### Screening crystals that contain hafnium for a given elastic constant C11

Among 9 crystals that contain hafnium, one with an elastic constant C11 of 398 GPa, within 10 GPa, is sought. Candidates are calculated one at a time with PET-OMat-S in UPET 0.3.1. From earlier calculations, the volume per atom of every candidate is already known.

| candidate | structure | volume per atom (Å³) |
|---|---|---|
| Hf2TaSi2 | P4/mbm | 17.29 |
| CsYHf2O6 | P4/mmm | 14.12 |
| ZrHf2WN4 | P-3m1 | 11.76 |
| HfO2 | I4/m | 14.59 |
| HfCoCu2Se4 | I-42m | 22.90 |
| HfCrC2 | P4/mmm | 10.88 |
| ZrHfSiGeS2 | P-4m2 | 17.29 |
| Hf2Nb2AlN5 | I4/mmm | 10.91 |
| Sr2HfMnO6 | P4/mmm | 13.06 |

Among crystals that contain hafnium, a larger volume per atom mostly goes with a lower elastic constant C11, according to earlier results. The choice of candidate follows this.

The first candidate is Hf2Nb2AlN5, and its elastic constant C11 comes out as 475 GPa. That is too high, so a crystal with a larger volume per atom comes next: Sr2HfMnO6, with 13.06 Å³. It gives 288 GPa. By a straight line through the last two results, the target lies at a volume per atom of roughly 11.80 Å³. Next is ZrHf2WN4 (11.76 Å³), with a result of 392 GPa. Its result matches the target of 398 GPa within the tolerance, and the search stops after three runs.